Searching point defects in crystals that contain scandium for a target defect formation energy

Among 14 point defects in crystals that contain scandium, the aim is to find a crystal with a defect formation energy of 7.37 eV, within 0.50 eV. The calculations use PET-OMat-S in UPET and treat one candidate at a time.

The following table lists the outward shift of the neighbours of each candidate, taken from earlier calculations.

```
candidate  crystal structure                                      defect  mean outward shift of neighbours (Å)
ScAl2InN4                I-4                 N vacancy, cell of 31 atoms                                   0.0
ScAlInN3                P3m1                Al vacancy, cell of 23 atoms                                   0.1
Sc2AlGaN4               P3m1  N vacancy (next to 4 Sc), cell of 31 atoms                                   0.0
YSc4N5                  R-3m  Sc vacancy (site 2 of 2), cell of 29 atoms                                   0.2
Sc2InN3                 C2/m         Sc-on-In antisite, cell of 24 atoms                                  -0.1
ScAlGaN3                Imm2   N vacancy (site 2 of 3), cell of 29 atoms                                   0.0
YScGaN3                 P3m1          Y-on-Ga antisite, cell of 24 atoms                                   0.1
ScPtSb          half-Heusler         Sc-on-Sb antisite, cell of 24 atoms                                  -0.1
ScAlBi2O6                 R3                Al vacancy, cell of 39 atoms                                   0.3
Sc2AlN3                P-3m1                Al vacancy, cell of 47 atoms                                   0.1
Sc4GaN5                 R-3m                Ga vacancy, cell of 39 atoms                                   0.1
ScAl3C3             P6_3/mmc   C vacancy (5-fold site), cell of 41 atoms                                   0.0
Sc2InNi2              P4/mbm                Ni vacancy, cell of 29 atoms                                   0.0
ScAlN2                 P-6m2                Al vacancy, cell of 47 atoms                                   0.3
```

Since earlier results for point defects in crystals that contain scandium show a larger outward shift of the neighbours mostly going with a higher defect formation energy, the outward shift of the neighbours is used to guide the choice.

The Sc vacancy in YSc4N5 is calculated first. Its defect formation energy is 9.12 eV. This is above the target, and the Al vacancy in ScAlInN3 is chosen next for its smaller outward shift of the neighbours of 0.1 Å. It yields 6.91 eV. The crystal therefore meets the condition, and no further candidates need to be checked.